Screening crystals of space group P3m1 for a given elastic constant C13

Which of 12 crystals of space group P3m1 has an elastic constant C13 of 126.3 GPa, within 6.0 GPa? We answer this by calculating the elastic constant C13 of one candidate after another with PET-OMat-S in UPET. Earlier calculations give the mean nearest-neighbour distance for every candidate, as listed in the following table.

| candidate | mean nearest-neighbour distance (Å) |
|---|---|
| VMoSi2C4 | 1.9174 |
| In2Cu2Bi | 2.7733 |
| ZrHf3Nb2N6 | 2.2411 |
| In7Ni4Cu3 | 2.7073 |
| In2CS | 2.3012 |
| TiAlInP3 | 2.4291 |
| AlInBN3 | 1.7741 |
| HfTiVN3 | 2.1420 |
| InAgAuPd | 2.8047 |
| Cd5HgTe4Se2 | 2.7790 |
| MnZnCd2O4 | 2.1028 |
| ScAlN2 | 1.9534 |

Earlier results for crystals of space group P3m1 link a larger mean nearest-neighbour distance to a lower elastic constant C13 in most cases, and the candidates are chosen accordingly. As the first candidate, TiAlInP3 has an elastic constant C13 of 49.8 GPa. This is below the target, so a crystal with a smaller mean nearest-neighbour distance is next: ScAlN2, with 1.9534 Å. It gives 123.3 GPa. This crystal meets the target, and no further candidates are examined.